# Finding the biaxial strain in the (0001) plane that gives Al4C3 (R-3m) a chosen strain normal to the plane

The target is a strain normal to the plane of −0.225 % for Al4C3 (R-3m), within 0.040 %. The setting to vary is the biaxial strain in the (0001) plane. Each run uses PBE+D3 in CP2K. We can run the calculation at -1.6, -0.8, +0.8 and +1.6 %, and at no other setting.

The search begins at −0.8 %. This gives 0.223 %. The value so far is too high. We know that a crystal that is stretched in a plane usually gets thinner across it. The next setting is therefore +1.6 %. It gives −0.436 %.

Draw a straight line through the last two points. It meets the target near +0.83 %. At +0.8 %, the closest setting, we get −0.220 %. The result is close enough to −0.225 %. No further run is needed.